## Finding the pressure that gives Al2In4Sb3N3 (P3m1) a chosen lattice parameter c

The aim is to find the pressure that gives Al2In4Sb3N3 (P3m1) a lattice parameter c of 25.86 Å, to within 0.02 Å. Runs with rev-vdW-DF2 in VASP 6.6.1 settle the question. Runs are available only at the following settings: 0, 0.5, 1 and 1.5 GPa.

A first run at 0 GPa yields 26.22 Å. The value so far is too high. Since pressure usually shortens the lattice parameters, the next setting to try is 0.5 GPa, and it gives 26.09 Å. From a straight line through the two latest results, the target should be reached at roughly 1.38 GPa. At 1.5 GPa, the nearest setting available, the result is 25.87 Å. The result lies within the tolerance, and the search is finished.